The share of Ge replaced by Sn is sought at which the lattice parameter b of ZnGeO3 (Ibam) comes to 10.794 Å (tolerance 0.040 Å). Method: rigid-ion Morse in LAMMPS. The available settings are 0, 25, 50 and 75 %, and no others.

The run at 0 % comes out at 10.084 Å. With the extreme setting the value is too low, which leaves settings on one side only. 50 % comes next and gives 10.548 Å.

A straight line through the last two runs reaches the target near 77 %. The nearest available setting, 75 %, gives 10.819 Å. This matches 10.794 Å within the tolerance. The search ends after three runs.